This section identifies a crystal among 10 cadmium-doped crystals that contain phosphorus whose change in volume per atom equals 1.7 % within 0.1 %. Each candidate is calculated in turn with SevenNet-0 in SevenNet. Earlier calculations give the following values of distance to the site's neighbours for the candidates.

```json
[
  {"candidate": "Al2GaInAsP3", "crystal structure": "Cm", "defect": "Cd-doped, cell of 48 atoms", "mean distance to neighbours (Å)": 2.556},
  {"candidate": "Ga2InAs2P", "crystal structure": "P3m1", "defect": "Cd-doped, cell of 24 atoms", "mean distance to neighbours (Å)": 2.573},
  {"candidate": "ZnGeP2", "crystal structure": "I-42d", "defect": "Cd-doped, cell of 40 atoms", "mean distance to neighbours (Å)": 2.545},
  {"candidate": "Ga4In2Sb5P", "crystal structure": "Pm", "defect": "Cd-doped, cell of 24 atoms", "mean distance to neighbours (Å)": 2.791},
  {"candidate": "Al2InP3", "crystal structure": "I-4m2", "defect": "Cd-doped, cell of 30 atoms", "mean distance to neighbours (Å)": 2.551},
  {"candidate": "AlGa3P4", "crystal structure": "R3m", "defect": "Cd-doped, cell of 32 atoms", "mean distance to neighbours (Å)": 2.515},
  {"candidate": "Al4Ga4As5P3", "crystal structure": "Pm", "defect": "Cd-doped, cell of 32 atoms", "mean distance to neighbours (Å)": 2.568},
  {"candidate": "AlGa2P3", "crystal structure": "P3m1", "defect": "Cd-doped, cell of 36 atoms", "mean distance to neighbours (Å)": 2.535},
  {"candidate": "In2SbP", "crystal structure": "P3m1", "defect": "Cd-doped, cell of 36 atoms", "mean distance to neighbours (Å)": 2.714},
  {"candidate": "GaInSbP", "crystal structure": "P3m1", "defect": "Cd-doped, cell of 36 atoms", "mean distance to neighbours (Å)": 2.710}
]
```

The choice of candidates follows a trend seen in earlier results for cadmium-doped crystals that contain phosphorus. In these, a larger distance to the site's neighbours usually comes with a smaller change in volume per atom.

Our first calculation, for Cd-doped Ga4In2Sb5P, gives -0.6 %. The value falls short of the target. We therefore choose Cd-doped Ga2InAs2P, whose distance to the site's neighbours is smaller at 2.573 Å, and obtain -0.1 %. This is too low, so we turn to a crystal with a smaller distance to the site's neighbours: Cd-doped AlGa3P4, with a distance to the site's neighbours of 2.515 Å, gives 1.7 %. The crystal thus meets the target of 1.7 %, and no further candidate is needed.